**Finding the share of O replaced by P that gives BeO (wurtzite) a chosen lattice parameter a**

For BeO (wurtzite), the lattice parameter a depends on the share of O replaced by P. We look for the setting that gives 2.744 Å, within 0.004 Å, using CHGNet 0.3.0 in the chgnet package. Runs can only be made at 0, 2.78, 4.17 and 6.25 %.

We start at 4.17 %. The result is 2.755 Å. Too high. Since one run gives no direction, the next run is at 2.78 %, and it yields 2.741 Å.

That is close enough to 2.744 Å, and we can stop here. Between the runs, an interpolation places exactly 2.744 Å at about 3.08 %.